Target substitution energy search in lead-doped crystals

Among 10 lead-doped crystals, we look for a substitution energy of 1.3 eV, to within 0.1 eV, running PET-OMat-S+D3(BJ) in UPET for one candidate after another.

Each candidate's distance to the site's neighbours, known from earlier calculations, is shown in the table.

| candidate | crystal structure | defect | mean distance to neighbours (Å) |
|---|---|---|---|
| Bi4Sb2Te9 | – | Pb-doped, sheet, cell of 30 atoms | 3.2067 |
| Al3In2Sb5 | R3m | Pb-doped, cell of 30 atoms | 2.9722 |
| ScAlSe3 | P3m1 | Pb-doped, cell of 35 atoms | 2.8351 |
| Bi3SbTe6 | Cm | Pb-doped, cell of 30 atoms | 3.1953 |
| Al2GaInP4 | Pm | Pb-doped, cell of 32 atoms | 2.5829 |
| BiSbS2I2 | Pmc2_1 | Pb-doped, cell of 24 atoms | 2.8454 |
| CuInS2 | I-42d | Pb-doped, cell of 32 atoms | 2.7803 |
| GaInSbP | Pm | Pb-doped, cell of 32 atoms | 2.8281 |
| ScInSi2O7 | C2 | Pb-doped, cell of 44 atoms | 2.4261 |
| Ga2S3 | Cc | Pb-doped, cell of 30 atoms | 2.7105 |

The choice is guided by earlier results for lead-doped crystals: where the distance to the site's neighbours is larger, the substitution energy is mostly lower.

The first candidate is Pb-doped Bi4Sb2Te9, and its substitution energy comes out as -0.3 eV.

That is too low, so a crystal with a smaller distance to the site's neighbours is next: Pb-doped CuInS2, whose distance to the site's neighbours is 2.7803 Å. It gives 1.2 eV.

This is the crystal that was looked for. It meets 1.3 eV, and the search needed two runs.